The task: among 11 crystals that contain silver, find one with a band gap of 2.65 eV, give or take 0.10 eV. Each candidate is calculated separately with DSH, using VASP. The atomic positions and cell shapes were taken from a relaxation with r2SCAN.

The table below gives the mean atomic mass of each candidate, which is known beforehand.

```json
[
  {"candidate": "AlAgO2", "structure": "R-3m", "mean atomic mass (u)": 41.7},
  {"candidate": "Ca2AlAgTe4", "structure": "I-42m", "mean atomic mass (u)": 90.7},
  {"candidate": "AlAgS2", "structure": "P6_3/mmc", "mean atomic mass (u)": 49.7},
  {"candidate": "AgHgSI", "structure": "Pmma", "mean atomic mass (u)": 116.9},
  {"candidate": "AgGeBO4", "structure": "I-4", "mean atomic mass (u)": 36.5},
  {"candidate": "AlAgO2", "structure": "P6_3/mmc", "mean atomic mass (u)": 41.7},
  {"candidate": "AlAgSe2", "structure": "R-3m", "mean atomic mass (u)": 73.2},
  {"candidate": "AgSnBO4", "structure": "I-4", "mean atomic mass (u)": 43.1},
  {"candidate": "Al2Ag2TeSe3", "structure": "C2", "mean atomic mass (u)": 79.3},
  {"candidate": "AlAgSe2", "structure": "P6_3/mmc", "mean atomic mass (u)": 73.2},
  {"candidate": "AgCSN", "structure": "R3m", "mean atomic mass (u)": 41.5}
]
```

This trend holds for crystals that contain silver in earlier results: a higher mean atomic mass mostly comes with a smaller band gap. It helps us decide which candidate to try. The first candidate is Ca2AlAgTe4. Its band gap comes out as 3.01 eV. Too high a result points to a higher mean atomic mass, and AgHgSI, at 116.9 u, is calculated next, yielding 2.69 eV. The result is close enough, so the search can stop here with this crystal.